# Progress on screening crystals that contain carbon by density of states near the Fermi level

The task is to pick out, from 10 crystals that contain carbon, one with a density of states near the Fermi level of 0.49 states/eV per atom within 0.01 states/eV per atom. The candidates are calculated singly with rev-vdW-DF2 in Quantum ESPRESSO. Here is the mean atomic mass of each candidate, which we already know:

```
candidate    structure  mean atomic mass (u)
Ge3Sn2C3          P3m1                  61.4
HfSi3SnC3          R3m                  52.2
Ti2Si3C5           R3m                  24.0
VInGeC             R3m                  62.6
HfSiC2           P-6m2                  57.6
Si4GeC3            R3m                  27.6
GeSn2C2            R3m                  66.8
HfSi3Ge2C2        P3m1                  54.0
SiSn2C             R3m                  69.4
Mo3Sn2Pb2C3       P3m1                  97.6
```

Among crystals that contain carbon, a higher mean atomic mass has mostly gone with a higher density of states near the Fermi level in earlier results, so that is our guide here. First up is Ti2Si3C5, with a density of states near the Fermi level of 0.34 states/eV per atom. Since we fell short, the next candidate is VInGeC, whose mean atomic mass is higher at 62.6 u. It comes out at 0.34 states/eV per atom. The value is too low, so we went for Mo3Sn2Pb2C3, which has a higher mean atomic mass of 97.6 u. It gives 0.49 states/eV per atom. This crystal meets the target of 0.49 states/eV per atom, which completes the search.